**Finding the biaxial strain in the (010) plane at which Mo2TeSe3 (Imm2) reaches a target band gap**

Which biaxial strain in the (010) plane gives Mo2TeSe3 (Imm2) a band gap of 0.65 eV? We accept results within 0.01 eV. The calculations use SIESTA with vdW-DF2. The atomic positions and cells had been relaxed with PBE+D3(BJ) before these runs. We can only run the calculation at -0.75, 0, +0.75 and +1.5 %. No other settings are available.

We begin with 0 % and obtain 0.72 eV. This is too high. One run does not show which way to go, so we try +1.5 %. It gives 0.52 eV. By a straight line through the last two runs, the target lies near +0.52 %. The nearest setting is +0.75 %. It yields 0.64 eV. That is within the tolerance, so the search stops here.